For Zn8TeSe7 (R3m), the band gap is to be brought to 0.313 eV, within 0.010 eV, by choice of strain along [0001] under uniaxial stress. Each run is a calculation with LDA in SIESTA. Before these calculations, the structures were relaxed with PBEsol. The calculations are restricted to the settings -1.5, -0.75, 0, +0.75 and +1.5 %.

The search begins at 0 %, where the value is 0.429 eV. This is too high. One run does not show which way to go, so a second run is made at -1.5 %. It gives 0.534 eV. A straight line through the last two runs reaches the target at about +1.66 %. The nearest available setting is +1.5 %, which gives 0.313 eV. This meets the target 0.313 eV within the tolerance. The search ends, having taken three runs.